Worked exercise: screening crystals that contain hafnium for a given band gap

The exercise asked which of 14 crystals that contain hafnium had a band gap of 3.00 eV, within 0.20 eV. The band gap was calculated with PBE in GPAW, one candidate at a time. The mean atomic mass of each candidate was already known and was listed in the table below.

| candidate | mean atomic mass (u) |
|---|---|
| ZrHfTi2S8 (Pm) | 51.83 |
| HfTaVC2 (R3m) | 86.88 |
| HfSi5N8 (Pm) | 30.78 |
| HfWN2 (P-6) | 97.59 |
| HfNbO4 (I4_1/amd) | 55.90 |
| ZrHf3Se8 (Pmm2) | 104.87 |
| HfTaCN (P4/mmm) | 96.36 |
| HfSnO4 (P2_1/c) | 60.20 |
| ZrHf2MoO8 (Amm2) | 56.01 |
| ZrHfTi2S8 (P1) | 51.83 |
| SrHfO3 (Cmcm) | 62.82 |
| Hf3GeSn2 (P-6m2) | 140.92 |
| ZrHfAs2P2 (Pm) | 80.25 |
| Hf2GeO6 (C2) | 58.40 |

For crystals that contain hafnium, earlier results indicated that a higher mean atomic mass mostly went with a smaller band gap. We used this to choose among the candidates. The first candidate was HfTaVC2, whose band gap came out as 0.00 eV. The value lay below the target, so the search moved to a lower mean atomic mass. For HfSi5N8, with 30.78 u, the calculation gave 2.87 eV. This crystal fell within the tolerance, so the search was complete after two runs.